In this exercise, the Debye temperature of 8 crystals that contain antimony is calculated one candidate at a time, using PBEsol in the unnamed plane-wave code, until one comes within 8 K of 308 K.

The following table gives the mean nearest-neighbour distance for each candidate, as found in earlier calculations.

```
candidate        mean nearest-neighbour distance (Å)
Al4SbAsP2 (Cm)                                  2.41
In3Sb2P (P3m1)                                  2.68
Ga6SbAs5 (P3m1)                                 2.46
SbO2 (C2/c)                                     2.01
Al5Sb4As (R3m)                                  2.60
IrSb3 (Im-3)                                    2.62
Ga5InSb6 (P3m1)                                 2.67
B3Sb2As (P3m1)                                  2.17
```

To guide the choice, we rely on earlier results for crystals that contain antimony: where the mean nearest-neighbour distance is larger, the Debye temperature is mostly lower.

The search begins with Al4SbAsP2, for which the result is 400 K. Since the value is too high, we try IrSb3, whose mean nearest-neighbour distance is larger at 2.62 Å. The result is 298 K. From a straight line through the two most recent results, we need a mean nearest-neighbour distance of about 2.60 Å. Al5Sb4As, with 2.60 Å, is the closest of the remaining candidates and gives 295 K. Against expectation, the result for Al5Sb4As is further from the target. This shows that the mean nearest-neighbour distance alone does not determine the outcome. We continue the search. Since the value is too low, we try Ga6SbAs5, whose mean nearest-neighbour distance is smaller at 2.46 Å. The result is 309 K. This crystal meets the requirement, so no further candidates need to be checked.